Finding a crystal with a wanted shear modulus among crystals of space group R3 that contain oxygen

Among 12 crystals of space group R3 that contain oxygen, one with a shear modulus of 35.22 GPa, within 2.00 GPa, is sought. Candidates are calculated one at a time with MACE-MPA-0 in MACE. Each candidate's formation energy is known from earlier calculations and appears in the following table.

```
candidate   formation energy (eV/atom)
BaSrLaRuO6                     -2.5109
ZnCdGePbO6                     -1.3603
ScCuSn2O6                      -1.9769
YAl2GaO6                       -2.9108
TiIn3O6                        -2.0149
CsLiBi2O6                      -1.1570
NaHf2BiO6                      -2.8493
Cd2SiGeO6                      -1.8518
TiCd2GeO6                      -1.9841
Ag6AsPO6                       -0.7751
Ti2AgSbO6                      -2.2670
Y2GaTlO6                       -2.4763
```

The choice rests on earlier results for crystals of space group R3 that contain oxygen, in which a higher formation energy mostly comes with a lower shear modulus. The first candidate is ScCuSn2O6, and its shear modulus comes out as 56.07 GPa. Too high, so the search moves to a higher formation energy. ZnCdGePbO6, at -1.3603 eV/atom, gives 38.91 GPa. The last two results, joined by a straight line, suggest a formation energy of about -1.2277 eV/atom. Among the remaining crystals, CsLiBi2O6 at -1.1570 eV/atom is closest. It gives 35.55 GPa. It is therefore the crystal that was sought, and no further candidates need checking.